This brief records a search among 12 films with (110) faces for an electron affinity of 1.6 eV (tolerance 0.1 eV). Each candidate is calculated in turn with CP2K 2026.2 at the PBE+D4 level. The structures used here are those obtained from an earlier relaxation with PBE.

The band gap of each candidate is known from earlier calculations and is listed below.

| candidate | crystal structure | film | band gap (eV) |
|---|---|---|---|
| ZnO(110) | zinc blende | 6.5 Å | 1.379 |
| AlAs(110) | zinc blende | 22.3 Å | 0.999 |
| ZnHgO2(110) | Cmmm | 6.1 Å | 0.185 |
| NaC(110) | I4_1/acd | 7.2 Å | 3.343 |
| BaSrCl2F2(110) | Imma | 4.3 Å | 5.534 |
| InAs(110) | zinc blende | 6.5 Å | 0.526 |
| AlHO2(110) | Pnma | 6.9 Å | 3.138 |
| AlN(110) | rock salt | 7.2 Å | 0.752 |
| CuInS2(110) | I-42d | 5.9 Å | 0.937 |
| InCuSe2(110) | I-42d | 8.3 Å | 0.613 |
| InN(110) | zinc blende | 7.1 Å | 0.614 |
| BaO(110) | rock salt | 6.0 Å | 0.871 |

The selection is guided by a trend seen in earlier results for films with (110) faces: those with a larger band gap tend to have a smaller electron affinity. The first candidate is InAs(110), with an electron affinity of 4.4 eV. Being too high, the last result points to a larger band gap. NaC(110), with 3.343 eV, is calculated next and gives 1.6 eV. This crystal therefore meets the requirement, and the search concludes after two runs.